Calculations with r2SCAN in VASP 6.6.1 were used to establish the thickness of a film with (11-20) faces at which Ni2PtSi4 (R-3m) attained a work function of 4.965 eV, with a tolerance of 0.004 eV. The grid of settings comprised 3.7, 5.5, 7.3 and 9.2 Å only.

The first run, at 5.5 Å, gave 4.978 eV. A second run was needed to determine the direction, because the value was too high. At 3.7 Å it gave 5.101 eV.

Since the previous step went the wrong way, a run at 7.3 Å, on the opposite side, was carried out. It yielded 4.967 eV. This lay close enough to the target of 4.965 eV, and the search stopped after three runs.